## Progress on a search of crystals that contain arsenic by lattice thermal conductivity at 300 K

This search covers 14 crystals that contain arsenic. The aim is a lattice thermal conductivity at 300 K of 8.2 W/(m K), with a tolerance of 0.7 W/(m K), and the lattice thermal conductivity at 300 K is computed with PBEsol in the unnamed code for one candidate at a time. We start from the transverse speed of sound of each candidate, which earlier calculations provide:

| candidate | structure | transverse speed of sound (km/s) |
|---|---|---|
| Al4CdAs4S | R3m | 2.95 |
| In4SbAsP2 | I-42m | 2.25 |
| AlGa3Sb2As2 | Cmm2 | 2.61 |
| Ga7Sb6As | R3m | 2.39 |
| CdSnAsP | I2_12_12_1 | 2.24 |
| Al2Ga2SbAs3 | Amm2 | 2.81 |
| AlIn2BiAs2 | Cm | 2.02 |
| Ga3InSb2As2 | P3m1 | 2.35 |
| In7As6P | R3m | 2.22 |
| AlGa3Bi2As2 | Cmm2 | 2.15 |
| Al2In2SbAs3 | Amm2 | 2.45 |
| B5SbAs3P | R3m | 4.84 |
| Al2Ga4Sb3As3 | P3m1 | 2.61 |
| Ga5SbAs3P | R3m | 2.74 |

A useful guide comes from earlier results for crystals that contain arsenic: where the transverse speed of sound is higher, the lattice thermal conductivity at 300 K is mostly higher as well.

Our first calculation was for B5SbAs3P. Its lattice thermal conductivity at 300 K is 232.4 W/(m K).

Too high. We therefore moved to a lower transverse speed of sound and took AlIn2BiAs2, with 2.02 km/s. It yields 5.5 W/(m K).

From a linear estimate through the last two points, the target corresponds to a transverse speed of sound near 2.05 km/s. The closest candidate left is AlGa3Bi2As2, at 2.15 km/s, which yields 9.7 W/(m K).

The search has ended without a match. Taken together, the results so far and the rule that guided the search place the wanted crystal at transverse speed of sound between 2.02 km/s and 2.15 km/s, but none of the untried candidates falls in that range. The nearest result came from AlGa3Bi2As2, at 9.7 W/(m K).